The search covers 12 crystals that contain antimony. The target is a maximum zone-centre phonon frequency without LO shift of 349.19 cm⁻¹ with a tolerance of 10.00 cm⁻¹, and each candidate is calculated singly with PET-OMat-S in UPET.

Earlier calculations give the mean nearest-neighbour distance of each candidate. The values are listed below.

```
candidate              mean nearest-neighbour distance (Å)
Ba2AlSb (Amm2)                                        3.25
CdSnSbP (R3m)                                         2.62
LiMgSb (half-Heusler)                                 2.75
GaCu6Sb (Pmm2)                                        2.60
In4SbP3 (P3m1)                                        2.61
In2Au2SnSb (R3m)                                      2.91
Ba2AgSb (Heusler)                                     3.63
InAu2BiSb2 (R3m)                                      2.90
NaSb (P4/mmm)                                         3.31
BaMnBiSb (I4/mmm)                                     3.09
LiCdSb (P6_3mc)                                       2.89
Ba2VSbO6 (Fm-3m)                                      2.21
```

For crystals that contain antimony, the maximum zone-centre phonon frequency without LO shift has mostly decreased as the mean nearest-neighbour distance increased in earlier results. The choice of the next candidate follows this pattern.

The search starts with LiCdSb, which gives 218.73 cm⁻¹. Since the result is too low, a candidate with a smaller mean nearest-neighbour distance is chosen. GaCu6Sb has a mean nearest-neighbour distance of 2.60 Å and gives 221.05 cm⁻¹. The result is below the target. Moving to a smaller mean nearest-neighbour distance leads to Ba2VSbO6, whose mean nearest-neighbour distance is 2.21 Å. The calculation gives 735.42 cm⁻¹. The search ends without a match. The results so far and the rule that guided the search put the mean nearest-neighbour distance of the wanted crystal between 2.21 Å and 2.60 Å. None of the untried candidates falls in that range. The closest result was that of GaCu6Sb, at 221.05 cm⁻¹.